**A search of crystals of space group P-6m2 by density**

There are 13 crystals of space group P-6m2 to choose from. The target is a density of 12.58 g/cm³, with a tolerance of 0.40 g/cm³. The candidates are calculated one after another with PET-MAD-S 1.6 in UPET 0.3.1.

The mean atomic mass is already known for every candidate. It is listed in the table below.

\begin{tabular}{lr}
\hline
candidate & mean atomic mass (u) \\
\hline
MgZr4GeC2 & 61 \\
MgSiN2 & 20 \\
HfRuWC & 119 \\
Ni4Bi3Sb & 123 \\
Ca3SeS2 & 44 \\
Be3AlBi2P & 72 \\
Hf2NbMoN4 & 75 \\
LiY6In & 82 \\
TiAl2Cu & 41 \\
K6BiSb & 71 \\
ZrTaNb2N4 & 64 \\
Ta2NbN3 & 83 \\
InSb2P3 & 75 \\
\hline
\end{tabular}

Among crystals of space group P-6m2, a higher mean atomic mass mostly goes with a higher density. This is known from earlier results. It helps us choose the next candidate. The first candidate is ZrTaNb2N4. Its density comes out as 9.72 g/cm³. The result falls short of the target. The next crystal needs a higher mean atomic mass. Ta2NbN3 fits this with 83 u. Its result is 12.75 g/cm³. The target of 12.58 g/cm³ is met within the tolerance. The search over crystals took two runs.